Calculations with AM05 in SIESTA are used to find out at which biaxial strain in the (10-10) plane the mean nearest-neighbour distance of AlBN2 (P3m1) equals 1.636 Å, to within 0.002 Å. Runs are available only at the following settings: -2.4, -1.2, 0, +1.2 and +2.4 %.

The first run, at 0 %, gives 1.648 Å. Because stretching a crystal usually moves its atoms apart, and the value so far is too high, the workflow moves to −2.4 %. This run gives 1.622 Å. A linear estimate from the last two results places the target near −1.1 %. The next run is therefore at −1.2 %, the closest setting available, and it gives 1.635 Å. With this result inside the tolerance, the workflow stops, having used three runs in total.

For reference, the following table gives each run in sequence, as it was performed.

```json
[
  {"strain (%)": 0, "mean nearest-neighbour distance (Å)": 1.648},
  {"strain (%)": -2.4, "mean nearest-neighbour distance (Å)": 1.622},
  {"strain (%)": -1.2, "mean nearest-neighbour distance (Å)": 1.635}
]
```